Which of 11 crystals of space group R-3 has a Grüneisen parameter of 0.546, within 0.030? To find out, we calculate the Grüneisen parameter for one candidate after another with PBEsol in Quantum ESPRESSO. From previous calculations we already know the Debye temperature of each candidate. These values are listed here.

| candidate | elastic Debye temperature (K) |
|---|---|
| CaCdC2O6 | 430.10 |
| MgSiS3 | 510.03 |
| CdSnF6 | 232.63 |
| LiNbO3 | 445.99 |
| La2O3 | 351.15 |
| AlGaF6 | 531.37 |
| GaInF6 | 348.59 |
| ZrCdO3 | 378.88 |
| CdPtF6 | 215.16 |
| MgCdC2O6 | 521.96 |
| CaZnC2O6 | 512.58 |

For crystals of space group R-3, earlier results suggest that the Debye temperature and the Grüneisen parameter mostly rise together, so those with a higher Debye temperature tend to have a larger Grüneisen parameter. This guides the choice.

A first calculation for MgCdC2O6 gives a Grüneisen parameter of 1.235. That is too high, so a crystal with a lower Debye temperature is next: La2O3, whose Debye temperature is 351.15 K. It gives 0.710. The target lies below this value. The next crystal should have a lower Debye temperature, and GaInF6, at 348.59 K, is chosen. Its result is 0.556. With this result the search is complete, as this crystal is the one we set out to find.